At what pressure does PtTeS (P3m1) reach a Fermi velocity of 4.66 ×10⁵ m/s, to within 0.01 ×10⁵ m/s? Calculations with r2SCAN+D3(BJ) in GPAW can settle this. Only the following settings are available for the runs: 0, 0.5, 1 and 1.5 GPa.

I started at 0 GPa, which gives 4.61 ×10⁵ m/s. Too low on the first try, and that try was already at one end of the range. So the remaining candidates all lie on one side, and the next run uses 1 GPa, giving 4.71 ×10⁵ m/s. A straight line through the last two runs reaches the target at about 0.50 GPa. The nearest available setting is 0.5 GPa, which gives 4.66 ×10⁵ m/s. That meets the target within the tolerance, and the search ends here.